The question is which biaxial strain in the (001) plane brings the volume per atom of InAg (Pm) to 21.15 Å³, within 0.02 Å³. It is answered by r2SCAN calculations carried out with VASP. Runs are available at -1.6, -0.8, 0, +0.8 and +1.6 % and at no intermediate or further settings.

A first run at -1.6 % results in 20.72 Å³. The result so far is too low. Since stretching a crystal usually gives it more volume, the next run used -0.8 %, which gave 20.83 Å³. The straight line through the two most recent results crosses the target at about +1.53 %. At +1.6 %, the nearest setting available, the result is 21.15 Å³. Since this is close enough to 21.15 Å³, the search is complete.